The search seeks, among 12 crystals of space group I-4, one with a band gap of 0.826 eV to within 0.200 eV, calculating each candidate in turn with r2SCAN in GPAW 26.7.0.

Known values of mean atomic mass for the candidates are as follows.

```
candidate   mean atomic mass (u)
LiAl2AgTe4                 84.90
Ga4InP5                    54.86
AlGaAg2Se4                 78.54
CuAuRe2O8                  63.41
Al2CuAgTe4                 91.97
InPS4                      45.67
Cd2SiSnAs4                 83.91
AlInCu2Te4                 97.41
GeSnO4                     42.56
Si5GeN8                    23.22
ZrHfGe2O8                  45.25
InAu2BSe4                 104.43
```

Among crystals of space group I-4, a higher mean atomic mass has mostly gone with a smaller band gap in earlier results. The choice of candidates follows this rule. For Al2CuAgTe4, the first candidate, the band gap comes out as 1.568 eV. Too high, so the search turns to a higher mean atomic mass, choosing InAu2BSe4 (104.43 u), which gives 0.000 eV. A straight line through the last two results puts the target at a mean atomic mass of about 97.87 u. Of those left, AlInCu2Te4 comes nearest (97.41 u) and gives 0.950 eV. This meets the target of 0.826 eV within the tolerance, so the crystal is the one looked for.